Target: a density of 6.29 g/cm³ for HfS2 (CdI2 type), within 0.01 g/cm³. Setting: strain along [1-100] under uniaxial stress. Method: MACE-MPA-0+D3(BJ) in MACE. For this, the options are -2, -1, 0, +1 and +2 %, with nothing outside that list.

First up is 0 %, giving 6.22 g/cm³. The value so far is too low. Since stretching a crystal usually lowers its density, the next run uses -2 %, which gives 6.29 g/cm³. That falls within tolerance, which finishes the search in two runs.